This section seeks the biaxial strain in the (010) plane at which CoNiSiGe (P2_1) attains a volume per atom of 11.926 Å³, to within 0.030 Å³, using MACE-MPA-0 as implemented in MACE 0.3.16. Calculations are available only at -3, -1.5, 0, +1.5 and +3 %, so the answer can be given only in terms of these settings.

At +3 %, the initial run produces 12.141 Å³.

The value obtained so far is too high, and since stretching a crystal usually gives it more volume, the next run was placed at +1.5 %, which gave 11.929 Å³.

This falls within the tolerance around the target of 11.926 Å³, so the search closes after two runs.